The minimum direct gap across crystals of two elements and the search for a desired value

Among 14 crystals of two elements, we seek one whose minimum direct gap is 3.7 eV within 0.2 eV, calculating candidates one by one with HLE17 in VASP. All structures had been relaxed beforehand at the r2SCAN level.

For each candidate, the mean atomic mass is available beforehand, as shown below.

```json
[
  {"candidate": "Al2O3 (R-3c)", "mean atomic mass (u)": 20.39},
  {"candidate": "SiC (P6_3mc)", "mean atomic mass (u)": 20.05},
  {"candidate": "HfO2 (P2_1/c)", "mean atomic mass (u)": 70.16},
  {"candidate": "GeO2 (P3_121)", "mean atomic mass (u)": 34.88},
  {"candidate": "SiSn (P-6m2)", "mean atomic mass (u)": 73.40},
  {"candidate": "BAs (zinc blende)", "mean atomic mass (u)": 42.87},
  {"candidate": "SnO2 (C2/m)", "mean atomic mass (u)": 50.24},
  {"candidate": "MgO (rock salt)", "mean atomic mass (u)": 20.15},
  {"candidate": "AlN (P4_2/mnm)", "mean atomic mass (u)": 20.49},
  {"candidate": "SiO2 (C222_1)", "mean atomic mass (u)": 20.03},
  {"candidate": "AlN (R3m)", "mean atomic mass (u)": 20.49},
  {"candidate": "MgC2 (rutile)", "mean atomic mass (u)": 16.11},
  {"candidate": "InP (zinc blende)", "mean atomic mass (u)": 72.90},
  {"candidate": "GaP (zinc blende)", "mean atomic mass (u)": 50.35}
]
```

Earlier results for crystals of two elements show that those with a higher mean atomic mass mostly have a smaller minimum direct gap, and this guides the choice of candidate.

For GaP, the first crystal calculated, the minimum direct gap is 2.2 eV.

As the result falls short of the target, the next candidate should have a lower mean atomic mass. GeO2, with 34.88 u, yields 4.3 eV.

On a linear estimate from the last two results, the target corresponds to a mean atomic mass of roughly 39.30 u. The closest remaining candidate is BAs, at 42.87 u, which yields 3.7 eV.

This crystal therefore meets the requirement, and the search is complete.